Problem: find a crystal among 9 crystals of three elements with an elastic constant C44 of 28.70 GPa, within 2.00 GPa. Method: calculate the elastic constant C44 with MACE-MPA-0+D3(BJ) in MACE 0.3.16, candidate by candidate.

We begin from earlier calculations, which give the following mean nearest-neighbour distance for the candidates.

| candidate | structure | mean nearest-neighbour distance (Å) |
|---|---|---|
| Al5GaN6 | P3m1 | 1.897 |
| NaNbO3 | R-3 | 2.000 |
| Zr2SeS3 | P3m1 | 2.583 |
| ZnGeN2 | R3m | 1.888 |
| CaZn3O4 | R-3m | 2.196 |
| As2Te2Se | R-3m | 2.803 |
| MgAsSe3 | R-3 | 2.424 |
| Hf3TiO8 | P-43m | 2.001 |
| Bi3SbS6 | R-3m | 2.732 |

Among crystals of three elements, a larger mean nearest-neighbour distance mostly goes with a lower elastic constant C44, according to earlier results. We use this to choose the next candidate. Our first choice is Hf3TiO8, and its elastic constant C44 is 9.46 GPa. Too low. A smaller mean nearest-neighbour distance should help, so the next candidate is ZnGeN2, with a mean nearest-neighbour distance of 1.888 Å. It gives 61.61 GPa. A straight line through the last two results puts the target at a mean nearest-neighbour distance of about 1.959 Å. Among the remaining candidates, NaNbO3 comes nearest, with 2.000 Å, and gives 27.42 GPa. Since this result lies within the tolerance, this crystal is the one sought.